The question is which of 14 crystals of space group P6_3mc has a maximum zone-centre phonon frequency without LO shift of 854 cm⁻¹ to within 30 cm⁻¹. The maximum zone-centre phonon frequency without LO shift is obtained candidate by candidate from PBEsol calculations in the unnamed code. From earlier calculations, the volume per atom of each candidate is already known, and the values are listed below.

| candidate | volume per atom (Å³) |
|---|---|
| AlGaInSb3 | 30.76 |
| AlGaInP3 | 21.92 |
| TaBC2 | 10.30 |
| ZnO | 11.77 |
| ScAuC | 14.40 |
| Ca2GeO4 | 14.70 |
| Mg2Pd3O8 | 11.04 |
| LiLaGe | 22.69 |
| HfSiC2 | 12.97 |
| Al2BN3 | 8.99 |
| Ga3InN4 | 12.31 |
| AlGaInAs3 | 24.48 |
| HgS | 25.37 |
| AlGaInN3 | 12.38 |

Among crystals of space group P6_3mc, a larger volume per atom has mostly gone together with a lower maximum zone-centre phonon frequency without LO shift in earlier results. This trend, which we apply only within crystals of space group P6_3mc, guides our choice.

Beginning with ScAuC, we find a maximum zone-centre phonon frequency without LO shift of 445 cm⁻¹.

The value is too low. A smaller volume per atom should help, so we take Al2BN3, whose volume per atom is 8.99 Å³, and obtain 1164 cm⁻¹.

On a straight line through the last two points, the target corresponds to a volume per atom of about 11.32 Å³. We therefore take Mg2Pd3O8, whose volume per atom of 11.04 Å³ is the closest left, and obtain 664 cm⁻¹.

Drawing a straight line through the last two results, we expect the target near a volume per atom of 10.26 Å³. The closest remaining candidate is TaBC2 (10.30 Å³), which yields 858 cm⁻¹.

This is the crystal we were looking for, so the search ends here after four runs.